To find a crystal among 11 films that contain magnesium whose ionisation energy is 6.4 eV, within 0.1 eV, we run r2SCAN+rVV10 calculations in VASP 6.6.1 for one candidate at a time. Before these calculations, all structures were relaxed with r2SCAN.

We begin from the band gap of each candidate, known from earlier calculations and shown in the table below.

\begin{tabular}{lrrr}
\hline
candidate & crystal structure & film & band gap (eV) \\
\hline
MgZnO2(11-20) & P3m1 & 6.5 Å & 2.7 \\
MgSiN2(11-20) & R-3m & 4.2 Å & 0.8 \\
Mg2SeS(110) & P4/mmm & 10.6 Å & 3.1 \\
MgBeHgS3(11-20) & P3m1 & 5.8 Å & 2.4 \\
MgPbS2(010) & Pmmn & 17.1 Å & 1.7 \\
Mg2TaN3(010) & C2/m & 13.9 Å & 0.5 \\
MgSe(11-20) & – & 8 Å, Se at the surface & 3.5 \\
MgCd2C3N6(010) & C2/m & 15.5 Å & 2.6 \\
KMgBi(100) & P4/nmm & 12.2 Å & 0.7 \\
MgSiAs2(110) & I-42d & 6.3 Å & 0.6 \\
Mg4PBr5(10-10) & P-62m & 20.4 Å & 2.7 \\
\hline
\end{tabular}

The choice is guided by a trend seen in earlier results for films that contain magnesium: a larger band gap mostly comes with a higher ionisation energy. The search opens with MgSiN2(11-20), whose ionisation energy is 4.1 eV. Being below the target, this points to a larger band gap, so we try MgSe(11-20) at 3.5 eV. It yields 6.6 eV. The last two results, taken along a straight line, point to a band gap of about 3.3 eV. Among those left, Mg2SeS(110) with 3.1 eV is nearest, and it gives 5.8 eV. A search of this kind can end without a result, and this one did. The rule that steered the search, together with the values already obtained, places the wanted band gap between 3.1 eV and 3.5 eV. None of the remaining candidates lies in that interval, and the closest result, 6.6 eV, belonged to MgSe(11-20).